The search covers 12 point defects in crystals that contain germanium, with a maximum gap near the Fermi level of 0.900 eV, within 0.060 eV, as the aim. One candidate at a time is calculated with r2SCAN+rVV10 in the unnamed plane-wave code. The table below lists the distance to the site's neighbours of every candidate, taken from earlier calculations.

```
candidate	crystal structure	defect	mean distance to neighbours (Å)
GeO2	P4_12_12	Co-doped, cell of 24 atoms	1.7794
Ge3SnSe3S	Pm	Bi-doped, cell of 32 atoms	2.7799
GeSn3O8	C2/m	Sb-doped, cell of 48 atoms	2.0074
In4SiGe3O14	R-3m	Sn-doped, cell of 44 atoms	2.0380
GeBi2Te4	R3m	25% As	2.9860
Si2Ge3Sn	Cm	Sb-doped, cell of 36 atoms	2.6084
GeSnO4	Cmmm	In-doped, cell of 24 atoms	2.1229
GeAs2Te4	R-3m	Br-doped, cell of 28 atoms	3.0532
GeSe	Pnma	Fe-doped, cell of 32 atoms	2.3993
Si2Ge3SnN8	Pm	S-doped, cell of 28 atoms	2.2829
Al6Ge5	R-3c	Zn-doped, cell of 44 atoms	2.5890
Ge2As2Te5	P-3m1	12.5% Sb	3.0247
```

Earlier results for point defects in crystals that contain germanium show that those with a larger distance to the site's neighbours mostly have a smaller maximum gap near the Fermi level. The choice of candidate follows this rule.

1. Starting with Ge2As2Te5 with 12.5% Sb, the result is 0.277 eV.
2. Since the result is too low, Sb-doped Si2Ge3Sn is taken next, with its smaller distance to the site's neighbours of 2.6084 Å. It gives 0.437 eV.
3. The result is too low, which points to a smaller distance to the site's neighbours. The next candidate is therefore S-doped Si2Ge3SnN8, with a distance to the site's neighbours of 2.2829 Å, and it gives 2.236 eV.
4. The last two results, joined by a straight line, point to a distance to the site's neighbours of about 2.5246 Å. Of the remaining crystals, Zn-doped Al6Ge5, with 2.5890 Å, is closest and gives 0.578 eV.
5. A straight line through the last two results puts the target at a distance to the site's neighbours of about 2.5296 Å. Of the crystals left, Fe-doped GeSe comes nearest, at 2.3993 Å, and gives 0.865 eV.

The result for Fe-doped GeSe, 0.865 eV, lies within the tolerance, and the search ends after five runs.